### Finding the share of C replaced by Ge that gives SiC (P6_3mc) the wanted lattice parameter c

The aim of this search is the share of C replaced by Ge that brings the lattice parameter c of SiC (P6_3mc) to 12.1697 Å within 0.1000 Å. All runs use PBE in the unnamed plane-wave code. My runs are restricted to 0, 50, 75 and 100 %.

My first calculation was at 100 %. The result is 12.9734 Å.

Since the first value, taken at one end of the available settings, was too high, the remaining candidates all lie on a single side. Next comes 75 %, and it gives 12.4176 Å.

The last step went the right way but not far enough, so I moved on to 50 %, which gives 11.8786 Å.

No setting meets the tolerance. The target of 12.1697 Å lies between the results for 50 % and 75 %, which are neighbours among the available settings, but neither result is close enough. The closer of the two is 75 %, at 12.4176 Å. A straight line between the two results reaches the target at about 64 %.